Selection of sulfur-doped crystals that contain tellurium by gap between filled and empty levels

This memo describes a search among 10 sulfur-doped crystals that contain tellurium for one with a gap between filled and empty levels of 2.896 eV, within 0.100 eV. Candidates are calculated one by one with r2SCAN in VASP.

The following table summarises the change in volume per atom of the candidates, taken from earlier calculations.

| candidate | crystal structure | defect | change in volume (%) |
|---|---|---|---|
| Rb2Te | antifluorite | S-doped, cell of 24 atoms | −3.254 |
| Hg3Te2Se | I-4m2 | S-doped, cell of 30 atoms | −0.792 |
| Cd2TeSe | R3m | S-doped, cell of 28 atoms | −0.861 |
| Mg2TeSe | Pmn2_1 | S-doped, cell of 32 atoms | −2.466 |
| MgTe | R3m | S-doped, cell of 24 atoms | −3.265 |
| Ga3CuAs2Te2 | P-4m2 | S-doped, cell of 32 atoms | 0.478 |
| Mg2BeCd2Te5 | R3m | S-doped, cell of 30 atoms | −2.600 |
| Hg4Te3Se | P-43m | S-doped, cell of 32 atoms | −0.716 |
| Zn4TeSe3 | P-43m | S-doped, cell of 32 atoms | −2.461 |
| PdTe2 | Pa-3 | S-doped, cell of 24 atoms | −1.583 |

The selection relies on a trend seen in earlier results for sulfur-doped crystals that contain tellurium: those with a larger change in volume per atom mostly have a smaller gap between filled and empty levels. The search begins with S-doped Hg4Te3Se. Its gap between filled and empty levels is calculated as 0.000 eV. The result lies below the target, so S-doped MgTe is taken next because of its smaller change in volume per atom of −3.265 %. It gives 2.837 eV. The crystal sought has thus been found after two runs.